Locating the biaxial strain in the plane normal to [001] that gives ZrB2 (P6/mmm) a chosen shortest interatomic distance

For ZrB2 (P6/mmm), the question is which biaxial strain in the plane normal to [001] gives a shortest interatomic distance of 1.774 Å, to within 0.006 Å. It is answered with PBE calculations in the unnamed code. Runs can be performed only at -4.52, -3.79, -2.1, -1.77, -1.61 and 0 %.

The search starts at 0 %, which gives 1.831 Å. With the result too high and given that stretching a crystal usually moves its atoms apart, the search moves to -1.61 %: 1.802 Å. A linear estimate from the last two runs puts the target near -3.16 %. The closest setting available, -3.79 %, gives 1.762 Å. Since the results at -3.79 % and -1.61 % bracket the target, -1.77 % is tried next and gives 1.799 Å. With the target bracketed by -3.79 % and -1.77 %, the next run is at -2.1 %, which gives 1.793 Å. The search ends without a match. The target of 1.774 Å falls between the results for neighbouring settings -3.79 % and -2.1 %, yet both miss the tolerance. -3.79 % comes closest, with 1.762 Å, and linear interpolation puts the target near -3.14 %.